This search looks for a band gap of 2.61 eV, within 0.04 eV, among 9 crystals of space group P-43m, calculating one candidate at a time with PBEsol in CP2K 2026.2. The crystal structures were relaxed beforehand with PBE. The table lists the known mean atomic mass of each candidate.

| candidate | mean atomic mass (u) |
|---|---|
| Zr3HfS8 | 59 |
| B4SbAs3 | 49 |
| GeC7 | 20 |
| B4SbN3 | 26 |
| AlB3P4 | 23 |
| SiGe4Sn3 | 84 |
| Al3BP4 | 27 |
| B4SbP3 | 32 |
| Ge7C | 65 |

For crystals of space group P-43m, earlier results show mean atomic mass and band gap mostly moving in opposite directions. A higher mean atomic mass therefore points to a smaller band gap.

The first run, on B4SbN3, yields 0.00 eV. Too low, so the search moves to a lower mean atomic mass and takes GeC7 (20 u), which yields 2.59 eV. That matches the target of 2.61 eV, so this is the crystal sought. The search ends after two runs.